At which strain along [1-100] under uniaxial stress does the volume per atom of CuAuSn2 (P-31m) come to 21.221 Å³, within 0.009 Å³? This is determined below with PBE+D3(BJ) in CP2K. The settings considered here are restricted to -1.2, 0, +1.2 and +2.4 %.

An initial run is made at 0 % and results in 21.112 Å³.

It is known that stretching a crystal usually gives it more volume. With the current value too low, the calculation was therefore repeated at +2.4 %, which yielded 21.219 Å³.

This lies within the tolerance, and the search was concluded after two runs.